Search across crystals of space group P3m1 for a given minimum direct gap

Among 14 crystals of space group P3m1, we look for one whose minimum direct gap lies within 0.10 eV of 2.33 eV. The calculations use GPAW at the GLLB-SC level, one candidate at a time. These calculations start from structures that had already been relaxed with r2SCAN.

The mean atomic mass of each candidate is already known and is listed below.

\begin{tabular}{lr}
\hline
candidate & mean atomic mass (u) \\
\hline
YScIn2N4 & 52 \\
Al2SbAs & 63 \\
MgZn3S4 & 44 \\
Al2GaP3 & 36 \\
Ga2AsP & 61 \\
Al2AsP & 40 \\
AlGa3Sb4 & 90 \\
In2AsP & 84 \\
ZnSe & 72 \\
Al2InAs3 & 66 \\
Zn8Se3S5 & 58 \\
MgCdSeS & 62 \\
BePb2SeS2 & 94 \\
AlGaSbAs & 73 \\
\hline
\end{tabular}

For crystals of space group P3m1, earlier calculations indicate that a smaller minimum direct gap mostly accompanies a higher mean atomic mass. The candidates are ranked accordingly.

The calculation for MgZn3S4, the first candidate, yields a minimum direct gap of 3.90 eV. Since the value is too high, ZnSe is tried next because of its higher mean atomic mass of 72 u. Its result is 2.30 eV. That matches the target within the tolerance, and the search stops.